Goal: find the strain along [11-20] under uniaxial stress that brings the minimum direct gap of W2Te3Se (P3m1) to 0.86 eV within 0.01 eV, using r2SCAN calculations in GPAW 26.7.0. I did not relax the structures in this step. They had been relaxed with rev-vdW-DF2 beforehand. The settings open to me are -2.4, -1.2, 0, +1.2 and +2.4 %. Nothing in between can be run.

At 0 % the result is 0.91 eV. That is too high, and one run does not tell me which direction to go, so I tried -2.4 % next. It gives 1.04 eV. From the last two runs, a linear estimate points to about +0.9 %, so I chose +1.2 % as the nearest available setting. It gives 0.86 eV. The result is within tolerance of the target, so no further runs are needed. Total: three runs.